Using VASP with mBJ, we calculate the effective electron mass of 9 crystals that contain calcium one at a time until one comes within 0.02 mₑ of 0.59 mₑ. The geometries were taken from an earlier relaxation carried out with PBEsol.

From earlier calculations, we have the following values of band gap for the candidates.

| candidate | band gap (eV) |
|---|---|
| Ca2TiSnO6 (P4/mmm) | 2.95 |
| Ca12AsP3N4 (Pm) | 1.90 |
| Ca4PdO6 (R-3c) | 2.99 |
| CaMgSnO4 (I4mm) | 4.11 |
| Ca2PI (R-3m) | 2.23 |
| SrCaZr2O6 (P4/mmm) | 4.34 |
| K3Ca2Cl7 (I4/mmm) | 6.71 |
| SrCaHf2O6 (P4/mmm) | 5.14 |
| Ca4PdS6 (R-3c) | 1.07 |

For crystals that contain calcium, a larger band gap has mostly gone along with a larger effective electron mass in earlier results. That trend guides which candidate to try.

1. We begin with CaMgSnO4, whose effective electron mass comes out as 0.42 mₑ.
2. Since the result is below the target, the next candidate should have a larger band gap. We pick SrCaHf2O6 (5.14 eV), which gives 0.62 mₑ.
3. The last two results, joined by a straight line, suggest a band gap of about 4.99 eV. The closest remaining match is SrCaZr2O6, with 4.34 eV, giving 0.60 mₑ.

So this crystal is the one sought, found in three runs.